Among 16 crystals of space group Cm that contain sulfur, we seek a density of 4.372 g/cm³, within 0.100 g/cm³. Each trial is one r2SCAN calculation in the unnamed code.

The candidates, with their known mean atomic mass:

```
candidate      mean atomic mass (u)
Zn4Cd2Te3S3                    80.4
Ti4TeSe2S5                     53.1
Cu2GeS3                        49.3
Cd5Se2S3                       81.6
Zn3CdTe2SeS                    84.3
Mg2CdHg3S6                     79.6
Cu2HgGeTeSeS2                  83.9
BeCu2SiSeS3                    42.4
MgCd4Te4S                     101.6
CdCu2SiSeS3                    55.3
Mg4Zn2Te3S3                    58.9
Zn2CdHg3Te3S3                 110.3
Zn4Cd2Se3S3                    68.3
ZnCdHg4S6                      97.7
MgHgS2                         72.3
Tl3AsSeS2                     118.7
```

Guide: in earlier results for crystals of space group Cm that contain sulfur, the density is mostly higher where the mean atomic mass is higher.

1. First, Cu2HgGeTeSeS2. Its density comes out as 6.107 g/cm³.
2. To bring the value down, we choose a lower mean atomic mass. BeCu2SiSeS3 has 42.4 u and gives 4.068 g/cm³.
3. The last two results, on a straight line, meet the target at a mean atomic mass of about 48.6 u. Nearest among those left: Cu2GeS3, 49.3 u, giving 4.423 g/cm³.

So Cu2GeS3 is the crystal sought: 4.423 g/cm³, found after three runs.